For Ni3PdSi4 (Pm), we want a volume per atom of 12.7 Å³ (within 0.1 Å³) and ask which biaxial strain in the (100) plane gives it. Calculations with PET-OMat-S in UPET 0.3.1 were used to find out. The runs were limited to -1, 0, +1 and +2 %, so no other settings were available to us.

At 0 %, the result is 12.9 Å³. So far the value is too high. We know that stretching a crystal usually gives it more volume, so the next step was -1 %, which gave 12.7 Å³. That is within the tolerance, so the search stops here.